In-plane stress of Sb2Te2Se (R-3m) and the biaxial strain in the (0001) plane required for a given value

The task is to find the biaxial strain in the (0001) plane at which Sb2Te2Se (R-3m) has an in-plane stress of -0.49 GPa, to within 0.10 GPa. The answer is sought through SevenNet-l3i5+D3(BJ) calculations in SevenNet 0.13.0. The available runs are limited to the settings -2, -1, +1 and +2 %.

At +2 %, the starting point, the result is 1.01 GPa.

Given that more stretching needs more tensile stress, a value that is too high points towards -1 %. The run at that setting gives -0.55 GPa. This falls within the tolerance of the target, so the search ends.